### A screen of crystals of the Cu3Au type by net spin moment per atom

Among 9 crystals of the Cu3Au type, the search looks for one with a net spin moment per atom of 1.712 μB (within 0.050 μB). Each candidate is calculated separately with PBE in VASP. The calculations use structures that had first been relaxed with PBEsol. Earlier calculations give the density of states near the Fermi level for every candidate, as shown in the following table.

```
candidate,DOS within 0.2 eV of the Fermi level (states/eV per atom)
Co3Mo,0.8
Fe3Ge,0.7
AlFe3,0.6
CuRu3,1.4
GaFe3,0.5
MnPt3,0.8
MnNi3,1.1
Mn3Ge,1.1
FeNi3,0.8
```

Within crystals of the Cu3Au type, previous results show an opposite trend between the two properties: as the density of states near the Fermi level increases, the net spin moment per atom mostly decreases. The next candidate is chosen with this in mind. For the first candidate, FeNi3, the calculation gives 1.165 μB. That is below the target. The next candidate therefore has a lower density of states near the Fermi level: AlFe3, at 0.6 states/eV per atom, which gives 1.691 μB. It matches the target of 1.712 μB, so the search ends here.